**Searching among crystals of space group C222_1 for a crystal with a prescribed band gap**

We search 12 crystals of space group C222_1 for a crystal with a band gap of 2.896 eV, accepting deviations up to 0.100 eV. Each candidate is calculated separately with PBEsol in CP2K. The starting point is the formation energy of the candidates, taken from earlier calculations and given in the following table.

<table>
<tr><th>candidate</th><th>formation energy (eV/atom)</th></tr>
<tr><td>LaGaSb2</td><td>-0.698</td></tr>
<tr><td>TaAl3O7</td><td>-2.659</td></tr>
<tr><td>Sc3TaO7</td><td>-3.407</td></tr>
<tr><td>YGaSb2</td><td>-0.628</td></tr>
<tr><td>Y3TaO7</td><td>-3.536</td></tr>
<tr><td>AlGa2Sb3</td><td>-0.104</td></tr>
<tr><td>SiGeO4</td><td>-2.130</td></tr>
<tr><td>SnSiO4</td><td>-1.943</td></tr>
<tr><td>AlGaIn3P5</td><td>-0.310</td></tr>
<tr><td>La3TaO7</td><td>-3.405</td></tr>
<tr><td>ScGaSb2</td><td>-0.468</td></tr>
<tr><td>Ti3Pt3SiGe2</td><td>-0.936</td></tr>
</table>

In earlier results for crystals of space group C222_1, those with a higher formation energy have mostly shown a smaller band gap, and the selection of candidates relies on this.

We begin with La3TaO7, and the calculation gives 3.593 eV.

This is too high, so the next candidate should have a higher formation energy. We choose TaAl3O7, whose formation energy is -2.659 eV/atom, and obtain 2.833 eV.

That agrees with the target of 2.896 eV closely enough, so this is the crystal in question, and the search stops.